Calculations with PET-OMat-S in UPET are used to find the pressure at which the density of GaAlP2 (R3m) comes to 3.375 g/cm³, within 0.010 g/cm³. The available runs cover 0, 1.5, 3 and 6 GPa and nothing in between.

We start at 1.5 GPa and obtain 3.213 g/cm³. So far the result is too low, and pressure raises the density. That points the search toward 6 GPa, where the value becomes 3.371 g/cm³. This result falls inside the tolerance, and the search stops here.